## Tuning the density of MgZnSeS (R3m) through the share of Zn replaced by Cd

Here the task is to find which share of Zn replaced by Cd gives MgZnSeS (R3m) a density of 3.90 g/cm³, within 0.02 g/cm³, and PBEsol calculations in SIESTA 5.4.2 do the work. Now, runs can be done at 0, 33.3, 66.7 and 100 %, but not at any other setting.

We start at 0 %, which gives 3.63 g/cm³. An extreme setting was tried first, and its value is too low. The search therefore moves to the remaining side, starting with 33.3 %, which yields 3.77 g/cm³.

From the last two runs, a straight line suggests about 64 %. So 66.7 % is next, being the nearest we have, and it comes out at 3.90 g/cm³. So we have hit the target of 3.90 g/cm³ within the tolerance, and it took three runs in total.